The aim is to find the biaxial strain in the (001) plane at which TiMoN2 (Imm2) has a mean nearest-neighbour distance of 2.124 Å to within 0.002 Å, using r2SCAN+rVV10 in VASP. Calculations can only be run at the following settings: -2.4, -1.6, -0.8 and 0 %.

The run at 0 % comes out at 2.149 Å. Stretching a crystal usually moves its atoms apart, as is well established. With the value too high, the search moves to −0.8 % and obtains 2.137 Å. The last two points, joined by a straight line, meet the target at about −1.67 %. We used −1.6 %, the nearest setting, which gives 2.124 Å. Close enough to 2.124 Å, so the search is complete.